Problem: at which strain along [100] under uniaxial stress does the volume per atom of Li7Pb2 (Cmmm) reach 18.437 Å³, within 0.008 Å³? Calculations with r2SCAN in the unnamed code answer this. Admissible settings: -0.75, 0, +0.75 and +1.5 %. No intermediate values can be computed.

Starting at 0 % gives 18.494 Å³. The value so far is too high. Since stretching a crystal usually gives it more volume, the next run uses -0.75 %. It gives 18.442 Å³. This meets the target 18.437 Å³ within the tolerance. The search ends, having taken two runs.